### Screening of crystals that contain niobium by Young's modulus

Using PET-OMAD-S in UPET, the Young's modulus of 9 crystals that contain niobium is calculated one candidate at a time until one lies within 9.00 GPa of 378.74 GPa. The table below lists the formation energy of each candidate from earlier calculations.

```
candidate    structure  formation energy (eV/atom)
NbWSi2Ge2           Cm                      −0.340
Nb2AsP            Pmm2                      −0.913
NbMo         CsCl type                      −0.109
Ti2NbVPdSi3       Pmmm                      −0.549
Sc2NbVSi4           Pm                      −0.726
Hf3NbN4           C2/m                      −1.765
Ta3NbC4          Pm-3m                      −0.676
TaNb5C6          P-6m2                      −0.254
Hf2NbMoN4        P-6m2                      −1.346
```

For crystals that contain niobium, earlier results indicate that the Young's modulus is mostly lower where the formation energy is higher. The choice of candidates follows this.

The search begins with Hf2NbMoN4. Its Young's modulus is 339.63 GPa. This is too low, so a crystal with a lower formation energy is next: Hf3NbN4, with a formation energy of −1.765 eV/atom. It gives 380.35 GPa. This crystal meets the target of 378.74 GPa within the tolerance, and the search stops.